**A target ionisation energy among films with (001) faces**

Using r2SCAN in the unnamed plane-wave code, we calculate the ionisation energy of 14 films with (001) faces one at a time until one comes to 5.348 eV, within 0.100 eV. We already have the mean nearest-neighbour distance for each candidate from previous calculations:

| candidate | crystal structure | film | mean nearest-neighbour distance (Å) |
|---|---|---|---|
| CuWO4(001) | P2/c | 7.5 Å | 1.81 |
| NbNiO4(001) | P2/c | 5.0 Å | 1.85 |
| Nb2Cu3O8(001) | P-1 | 17.3 Å | 1.89 |
| InSb(001) | Pa-3 | 4.0 Å | 2.79 |
| Th2CeO6(001) | Immm | 11.7 Å | 2.31 |
| Ga2O3(001) | C2/m | 11.3 Å | 1.84 |
| In2WO6(001) | P4_2/mnm | 14.5 Å | 1.96 |
| TiO2(001) | Pnma | 18.1 Å | 1.83 |
| KNa2SbS4(001) | I-42m | 3.9 Å | 2.59 |
| AgCl(001) | rock salt | 5.5 Å | 2.71 |
| CdO(001) | P4_2/mnm | 7.2 Å | 2.11 |
| Li2TiF6(001) | P4_2/mnm | 18.1 Å | 1.89 |
| ZrO2(001) | Pnma | 19.4 Å | 2.00 |
| YSc2N3(001) | Cmcm | 11.7 Å | 2.21 |

Among films with (001) faces, a larger mean nearest-neighbour distance has mostly gone together with a lower ionisation energy in earlier results, and we use this to choose.

1. Our first choice is Li2TiF6(001). Its ionisation energy is 8.788 eV.
2. To bring the value down, we pick AgCl(001), whose mean nearest-neighbour distance of 2.71 Å is larger. This yields 6.037 eV.
3. The result lies above the target. We therefore move to InSb(001), with a larger mean nearest-neighbour distance of 2.79 Å, and obtain 5.294 eV.

So this crystal is the answer, matching 5.348 eV closely enough.